Using PBE in VASP, we searched for the biaxial strain in the (001) plane at which the mean nearest-neighbour distance of NbAlFe2 (Heusler) came to 2.5662 Å, within 0.0020 Å. We were able to run the calculations at -1.5, -0.75, 0, +0.75 and +1.5 % and at no other settings.

A first run was made at 0 %. It gave 2.5579 Å. At this point the value was too low. From physics, stretching a crystal usually moves its atoms apart. Following this, +1.5 % was run next and gave 2.5758 Å. A straight line through the last two runs reached the target at about +0.70 %. The nearest available setting was +0.75 %, which gave 2.5667 Å. This result was close enough to the target of 2.5662 Å, and the search was stopped after three runs.